For Si3Ge (P-4m2), the pressure is changed until the lattice thermal conductivity at 300 K is 84.40 W/(m K), within 0.50 W/(m K). All runs are done with PET-MAD-S 1.6 in UPET 0.3.1. Only the values 0, 1.5, 3 and 6 GPa can be sampled in the calculations.

At 1.5 GPa, the first run gives 88.91 W/(m K). The value is too high. With one run, the direction is not yet known. A second run at 3 GPa gives 92.26 W/(m K).

A linear estimate from the last two runs puts the target near -0.5 GPa. The closest setting is 0 GPa. It gives 84.39 W/(m K). The result is within the tolerance, so the search stops. In total we made three runs.